Finding the pressure that gives YGaIn2N4 (Pm) a target minimum direct gap

This search aims to find the pressure at which YGaIn2N4 (Pm) attains a minimum direct gap of 0.842 eV, to within 0.008 eV, using optB88-vdW calculations in SIESTA. Only the settings 0, 1.5, 3 and 6 GPa were available for the calculations, and any answer must be drawn from them.

At 1.5 GPa, the initial run gives 0.724 eV.

That value falls short of the target, but one run alone does not tell which way to move, so we add a run at 6 GPa, which gives 0.841 eV.

That is close enough to the target of 0.842 eV, and the search is complete after two runs.